# LaH2 (fluorite): matching a target density by adjusting the pressure

Using VASP with LDA, we search for the pressure at which LaH2 (fluorite) has a density of 5.8 g/cm³, to within 0.1 g/cm³. Runs can be done at 0, 2.5, 5 and 10 GPa, but not at any setting in between or beyond.

We start at 0 GPa and get 5.4 g/cm³.

Physics helps here: pressure raises the density. As the current value is too low, we move to 5 GPa. The result is 5.8 g/cm³.

The run at 5 GPa gives 5.8 g/cm³, which meets the target, so we stop after two runs.